At what thickness of a film with (110) faces does the ionisation energy of InSb (zinc blende) reach 4.688 eV, within 0.020 eV? Calculations with LDA in PySCF answer the question. The calculations could be run only at 4.6, 9.1, 13.7 and 18.2 Å.

We start at 18.2 Å. The result is 4.631 eV. Starting at one end of the range gave a value below the target. The search can now only go in one direction. It continues with 9.1 Å. The result there is 4.700 eV. This meets the target closely enough, and the search ends.